We look among 15 crystals of 5 elements for one whose formation energy equals -1.15 eV/atom to within 0.10 eV/atom. Each candidate in turn receives a PBE calculation in VASP. The following table gives, for every candidate, the volume per atom known from earlier calculations.

| candidate | volume per atom (Å³) |
|---|---|
| In2Au2SbAs2P (Pmm2) | 27.178 |
| BaSrCa2Nb4O12 (I4mm) | 13.475 |
| Zr4Zn2In2NiPd (Amm2) | 19.025 |
| NaLaMgMoO6 (F-43m) | 12.196 |
| Ba3Sr3Pb2SO (I-42m) | 35.808 |
| Ga4In4Sb5AsP2 (Fmm2) | 29.744 |
| Al3Ga2Sb2As2P (Cm) | 25.485 |
| HfTiTaNbO8 (P-1) | 11.982 |
| CsKScAgCl6 (F-43m) | 28.976 |
| ZrHfSiGeSe8 (I-4) | 22.936 |
| SrCaLi8B4O12 (P2/m) | 10.596 |
| HfTiInCuO6 (R3) | 12.129 |
| Y3Sc2Al6InN12 (P31m) | 13.586 |
| SrFeReAsO6 (R3) | 13.331 |
| AlGaIn2Sb2As2 (P1) | 29.723 |

Earlier calculations on crystals of 5 elements reveal a trend: the crystals with a larger volume per atom mostly show a higher formation energy as well. The search follows this trend.

We begin with AlGaIn2Sb2As2, which gives -0.19 eV/atom. Too high a value calls for a smaller volume per atom. With 22.936 Å³, ZrHfSiGeSe8 fits, and its calculation yields -0.63 eV/atom. A linear estimate from the last two results places the target near a volume per atom of 14.915 Å³. We take Y3Sc2Al6InN12, the closest of those left at 13.586 Å³, and obtain -1.17 eV/atom. Here the result agrees with the target of -1.15 eV/atom, which identifies this crystal as the one sought.